You wanted to know what biaxial strain in the (0001) plane brings the in-plane stress of ZnSnO3 (R32) to −7.285 GPa, give or take 0.700 GPa. I ran PBEsol+D3 calculations in SIESTA 5.4.2 to find out. Bear in mind that the only settings available for runs are -2, -1, +1 and +2 %.

A first calculation at −1 % came out at −3.288 GPa. Because more stretching needs more tensile stress, a value that is too high tells you which side of the range to search. I therefore went to −2 % and got −6.839 GPa. That falls within the tolerance, so no further runs were needed.